**Adjustment of biaxial strain in the (0001) plane to reach the required in-plane stress of ZrWC2 (P-6m2)**

For ZrWC2 (P-6m2), the biaxial strain in the (0001) plane was sought at which the in-plane stress equalled -13.41 GPa to within 1.00 GPa. All runs used PBEsol in the unnamed code. The calculations could be set up at -2, -1, +1 and +2 % and at no other settings.

The first run, at -1 %, gave -6.33 GPa.

It was known that more stretching needs more tensile stress. As the current value was too high, the search moved to -2 %, which gave -13.12 GPa.

This was within the tolerance, and the search ended after two runs.